The goal is to find the biaxial strain in the (0001) plane at which the in-plane stress of Mg2ScSe3F (P-6m2) comes to 5.42 GPa, give or take 0.60 GPa. The tool for this is rSCAN, run in VASP 6.6.1. Runs were possible at a fixed set of values, namely -3, -1.5, +1.5 and +3 %.

The search begins at −3 %, which gives −6.53 GPa.
So far the value is too low. Physics tells us that more stretching needs more tensile stress. That points the search toward +1.5 %. The run there gives 2.71 GPa.
By a linear estimate, the target lies near +2.8 %. The next run uses the closest setting, +3 %. It returns 5.08 GPa.
It lies within the tolerance of the target. No further run is needed.